TiS2 (single layer): minimum optical phonon frequency against biaxial strain in its plane

Goal: the biaxial strain in its plane where TiS2 (single layer)'s minimum optical phonon frequency comes to 137.0 cm⁻¹, within 1.0 cm⁻¹. Calculations are done with SevenNet-l3i5 in SevenNet. The choice of setting is limited to 0, +1, +2 and +3 %.

First run: +3 %. Result: 127.6 cm⁻¹. The first value was too low, and it came from an end setting. Only one direction is open. The next run uses +1 % and gives 144.4 cm⁻¹. A linear estimate from the last two runs gives about +1.9 %. The closest setting we can use is +2 %. The result is 136.7 cm⁻¹. This meets the target 137.0 cm⁻¹. No further runs are needed.